# Finding the biaxial strain in the (010) plane that gives Fe3CoB4 (Pm) a chosen maximum atomic spin moment

The goal is to find the biaxial strain in the (010) plane that gives Fe3CoB4 (Pm) a maximum atomic spin moment of 1.18 μB, within 0.01 μB. Calculations with PBEsol in GPAW 26.7.0 are used for this. These calculations start from structures that had already been relaxed with PBE. The calculations can only be done at -3.6, -2.4, -1.2 and 0 %.

I started at 0 %. This gives 1.24 μB. A value above the target at the end of the range leaves only one direction open. The run with -2.4 % comes next and gives 1.10 μB. Following a straight line through the last two points, the target lies near -1.0 %. The next run is therefore at -1.2 %. It gives 1.18 μB. This result is within the tolerance of the target. The search ends here.

The following table gives each run in the order of calculation.

| strain (%) | max. spin moment of an atom (μB) |
|---|---|
| 0 | 1.24 |
| -2.4 | 1.10 |
| -1.2 | 1.18 |